Which of the 10 crystals of two elements has a volume per atom of 12.0 Å³, within 0.8 Å³? To answer this, candidates were calculated one after another with r2SCAN+D4 in VASP. The mean atomic mass of every candidate is known in advance and is given in the following table.

<table>
<tr><th>candidate</th><th>mean atomic mass (u)</th></tr>
<tr><td>BaCu (rock salt)</td><td>100.4</td></tr>
<tr><td>LiF (wurtzite)</td><td>13.0</td></tr>
<tr><td>PtTe (zinc blende)</td><td>161.3</td></tr>
<tr><td>BAs (CsCl type)</td><td>42.9</td></tr>
<tr><td>TiTe (zinc blende)</td><td>87.7</td></tr>
<tr><td>TaN (rock salt)</td><td>97.5</td></tr>
<tr><td>CuI (zinc blende)</td><td>95.2</td></tr>
<tr><td>PtSe2 (CdI2 type)</td><td>117.7</td></tr>
<tr><td>CoO (rock salt)</td><td>37.5</td></tr>
<tr><td>PbSe (rock salt)</td><td>143.1</td></tr>
</table>

Earlier data for crystals of two elements suggest that the mean atomic mass and the volume per atom vary together: where the mean atomic mass is higher, the volume per atom is mostly larger as well. The choice of candidates followed this pattern. We began with TiTe, for which the volume per atom was calculated to be 29.8 Å³. To lower the value, a candidate with a lower mean atomic mass was selected. CoO, with 37.5 u, gave 9.3 Å³. Joining the last two results by a straight line gives a mean atomic mass of approximately 44.1 u for the target. The candidate nearest to this, BAs (42.9 u), returned 12.4 Å³. This crystal thus satisfies the target of 12.0 Å³ and concludes the search.